We want to find the biaxial strain in the (001) plane at which CdAg2 (Immm) has a Fermi velocity of 13.19 ×10⁵ m/s, to within 0.04 ×10⁵ m/s. The calculations are done with PBE in CP2K 2026.2. Each run must use one of the settings -2.4, -1.2, 0 and +1.2 %. Other settings are not available.

The starting point is +1.2 %, with a result of 13.45 ×10⁵ m/s.

Because the opening run was made at an extreme setting and already gave a value that is too high, the search can only move in one direction. We continue with 0 %, which yields 13.21 ×10⁵ m/s. Since this value is within the tolerance, we stop here, after two runs.